# Which biaxial strain in the (0001) plane gives Si3Ge6SnPb2 (P31m) the wanted density

I want to know at which biaxial strain in the (0001) plane the density of Si3Ge6SnPb2 (P31m) reaches 5.88 g/cm³, within 0.01 g/cm³. I answer this with r2SCAN calculations in the unnamed plane-wave code. The available runs cover -2.4, -1.6, -0.8 and 0 % and nothing in between.

I start at 0 % and get 5.65 g/cm³.
With the value too low, I used what is known from physics: stretching a crystal usually lowers its density. That pointed me to -0.8 %, and the run gave 5.73 g/cm³.
A straight line through the last two runs reaches the target at about -2.30 %. The nearest setting available is -2.4 %, which gives 5.89 g/cm³.
This lies close enough to the target of 5.88 g/cm³, and I stopped after three runs.